Which of 11 films with (010) faces has an electron affinity of 1.1 eV, within 0.2 eV, is determined by calculating the electron affinity for one candidate at a time with PBEsol in GPAW.

The table below lists the band gap of each candidate, taken from earlier calculations.

```
candidate,crystal structure,film,band gap (eV)
Ga5Sb4As(010),Cm,8.5 Å,0.6
SrCaH4(010),Pmc2_1,6.9 Å,2.8
SrF2(010),Pnma,7.5 Å,6.2
SiGeO4(010),P2_1/c,8.7 Å,2.9
RbK5Cl6(010),C2/m,6.7 Å,4.1
Al3As2P(010),Cc,11.9 Å,0.9
MgSiN2(010),Pna2_1,9.7 Å,3.0
Mg3ZnCd2Te6(010),Cm,6.8 Å,1.9
GaCuTeSe(010),Cc,8.2 Å,1.0
Al2InAs2P(010),Cm,4.1 Å,1.8
NbVO5(010),Cm,9.3 Å,1.7
```

Earlier results for films with (010) faces show that those with a larger band gap mostly have a smaller electron affinity. For films with (010) faces, this is used to guide the choice.

The first candidate is Al3As2P(010), with a calculated electron affinity of 4.5 eV. A larger band gap is sought because the last value is too high. The candidate RbK5Cl6(010) (4.1 eV) is taken and gives 1.5 eV. As the last value lies above the target, SrF2(010), with a larger band gap of 6.2 eV, follows. It yields 1.1 eV. This result is close enough to 1.1 eV, and the crystal is taken as the one sought. In total, three runs were made.